**Pressure needed for a chosen Fermi velocity in ZnPbSeS (P4/mmm)**

This search uses PBEsol in Quantum ESPRESSO 7.5 to find out at which pressure the Fermi velocity of ZnPbSeS (P4/mmm) comes to 7.81 ×10⁵ m/s, within 0.03 ×10⁵ m/s. Runs can be done only at 0, 2, 4 and 6 GPa, and at no other settings.

The search opens with a run at 0 GPa. The result is 7.23 ×10⁵ m/s. Run one used an extreme setting, and its value was too low. That leaves settings on one side only, and 2 GPa comes next, giving 7.47 ×10⁵ m/s. The last two runs, joined by a straight line, suggest about 4.8 GPa. At 4 GPa, the nearest setting on offer, the result is 7.67 ×10⁵ m/s. Using a straight line through the two latest runs, the estimate is about 5.4 GPa. The nearest setting available is 6 GPa. Result: 7.83 ×10⁵ m/s. This result is within tolerance, and the search is done.